**A target melting point among crystals that contain arsenic**

Among 10 crystals that contain arsenic, we search for one whose melting point is 1169 K within 30 K. The candidates are calculated one by one with r2SCAN, using VASP 6.6.1. A machine-learned potential gave a first melting point, which was then corrected to r2SCAN.

Earlier calculations provide the formation energy of every candidate, as summarized in the following table.

```
candidate,structure,formation energy (eV/atom)
BeGeAs2,I-42d,-0.2501
CdSiAs2,I-42d,-0.2036
MgGeAs2,I-42d,-0.3658
CdGeAs2,I-42d,-0.1533
ZnSiAs2,I-42d,-0.2815
Tl3AsSe3,R3m,-0.3846
CdAs2,I4_122,-0.1516
InAs,zinc blende,-0.3946
GaAs,zinc blende,-0.4590
AlAs,zinc blende,-0.6327
```

In crystals that contain arsenic, as earlier results show, the melting point mostly decreases as the formation energy becomes higher. This served as our guide in the search.

The search begins with BeGeAs2. Its melting point is 1360 K.

Since the value is too high, the next choice is CdGeAs2, with a higher formation energy of -0.1533 eV/atom. Its result is 957 K.

A linear estimate from the last two results gives a formation energy of about -0.2042 eV/atom. The closest remaining candidate is CdSiAs2, at -0.2036 eV/atom. It gives 1178 K.

This is the crystal we were looking for, so the search ends here.